Which of 12 crystals that contain aluminium has a mean nearest-neighbour distance of 2.5053 Å, within 0.0400 Å? The mean nearest-neighbour distance is calculated for one candidate at a time, with LDA in SIESTA. For all candidates, the mean atomic mass is known in advance:

| candidate | structure | mean atomic mass (u) |
|---|---|---|
| AlGe2SbS5 | P3m1 | 50.5 |
| AlInP2 | R-3m | 50.9 |
| AlB2PN2 | I-4m2 | 17.9 |
| AlPt | CsCl type | 111.0 |
| Al2In4Sb3P3 | Cm | 81.0 |
| AlIn2Sb3 | I-4m2 | 103.7 |
| Al2CuRh | P4/mmm | 55.1 |
| AlB4N5 | Cm | 14.0 |
| AlB3As4 | Pmm2 | 44.9 |
| ScAl2InN4 | P2/m | 33.7 |
| Al4CuRu | C2/m | 45.4 |
| Al2SbP | R3m | 51.7 |

The choice is guided by earlier results for crystals that contain aluminium, which show that those with a higher mean atomic mass mostly have a larger mean nearest-neighbour distance. Starting with AlGe2SbS5, the mean nearest-neighbour distance is found to be 2.5659 Å. Too high. We move to a lower mean atomic mass and take AlB3As4, whose mean atomic mass is 44.9 u. The result is 2.0085 Å. The value is below the target, which points to a higher mean atomic mass. Accordingly, Al4CuRu (mean atomic mass 45.4 u) is calculated and gives 2.5639 Å. After three runs, the search ends without a match. The results so far, together with the rule that guided the search, place the wanted crystal at a mean atomic mass between 44.9 u and 45.4 u, yet none of the remaining candidates falls within that interval. The closest result was obtained for Al4CuRu, at 2.5639 Å.